At which strain along [100] under uniaxial stress does the median optical transition energy of W3MoO12 (I4mm) come to 5.1 eV, within 0.1 eV? We answered this with r2SCAN (shifted to the evGW0@r2SCAN gap) calculations in VASP 6.6.1. Only -2.4, -1.2, 0, +1.2 and +2.4 % are available as settings for the runs.

We started at 0 %. This gives 5.5 eV. The value is too high, and one run does not show which way to go. A run at -2.4 % gives 5.8 eV.

A straight line through the last two runs points to about +3.2 %. The run at +2.4 %, the nearest setting, gives 5.1 eV. This lies within the tolerance, which ends the search after three runs.